## A target maximum zone-centre phonon frequency without LO shift among crystals that contain selenium

We look for a maximum zone-centre phonon frequency without LO shift of 487 cm⁻¹, to within 10 cm⁻¹, among 16 crystals that contain selenium, calculating the candidates one by one with PET-OMat-S+D3(BJ) in UPET 0.3.1. From earlier calculations, the mean nearest-neighbour distance of each candidate is already known, and the table below lists these values.

<table>
<tr><th>candidate</th><th>structure</th><th>mean nearest-neighbour distance (Å)</th></tr>
<tr><td>SiSe2</td><td>Ibam</td><td>2.297</td></tr>
<tr><td>BiSb3Te4Se2</td><td>Pm</td><td>2.946</td></tr>
<tr><td>Zn2BeSe2S</td><td>Imm2</td><td>2.294</td></tr>
<tr><td>Ga3In3Te4Se2</td><td>Cm</td><td>2.633</td></tr>
<tr><td>BiSbTe2Se</td><td>C2/m</td><td>2.988</td></tr>
<tr><td>ZrHfSnSe6</td><td>P312</td><td>2.687</td></tr>
<tr><td>Sr3Se2S</td><td>P-6m2</td><td>3.059</td></tr>
<tr><td>MgMnSe2</td><td>Cm</td><td>2.523</td></tr>
<tr><td>Zn4TeSe2S</td><td>Pm</td><td>2.417</td></tr>
<tr><td>Ga7InTe3Se5</td><td>P3m1</td><td>2.533</td></tr>
<tr><td>Mg3HgSeS3</td><td>Pm</td><td>2.469</td></tr>
<tr><td>Cd4Te2SeS</td><td>P-42m</td><td>2.647</td></tr>
<tr><td>InSb3Te4Se2</td><td>Pm</td><td>2.919</td></tr>
<tr><td>MgCdSeS</td><td>P3m1</td><td>2.494</td></tr>
<tr><td>Mn3HgSeS3</td><td>Pm</td><td>2.439</td></tr>
<tr><td>Sn5Se7S3</td><td>Cm</td><td>2.664</td></tr>
</table>

Previous results for crystals that contain selenium point to a simple trend, in which those with a larger mean nearest-neighbour distance mostly have a lower maximum zone-centre phonon frequency without LO shift. The choice of candidates follows this trend.

1. Starting with BiSb3Te4Se2, we get 167 cm⁻¹.
2. The result is below the target, so we pick a crystal with a smaller mean nearest-neighbour distance. Zn2BeSe2S, at 2.294 Å, gives 534 cm⁻¹.
3. Going by a linear estimate through the last two results, the target lies at a mean nearest-neighbour distance near 2.377 Å. Among the remaining crystals, Zn4TeSe2S is closest with 2.417 Å, and it gives 301 cm⁻¹.
4. A straight line through the last two results puts the target at a mean nearest-neighbour distance of about 2.319 Å. Of the candidates left, SiSe2 comes nearest (2.297 Å), and it gives 489 cm⁻¹.

The value agrees with the target within the tolerance, and the search is complete after four runs.